# Pressure and the lattice parameter c of CuIrAs2I2 (P2_1/c)

At which pressure does the lattice parameter c of CuIrAs2I2 (P2_1/c) reach 6.3469 Å, within 0.0060 Å? This is answered by calculations with PBE+D3(BJ) in VASP. The admissible settings are 0, 2, 4 and 8 GPa, and no values between them are computed.

Starting at 8 GPa, the calculation gives 6.2242 Å. Result so far: too low. Physical basis for the next step: pressure usually shortens the lattice parameters. Next setting: 4 GPa, giving 6.2787 Å.

A linear estimate gives about -1.0 GPa. The next run uses the nearest available setting, 0 GPa, and yields 6.3434 Å. The result lies within the tolerance of the target value, and the search stops after three runs.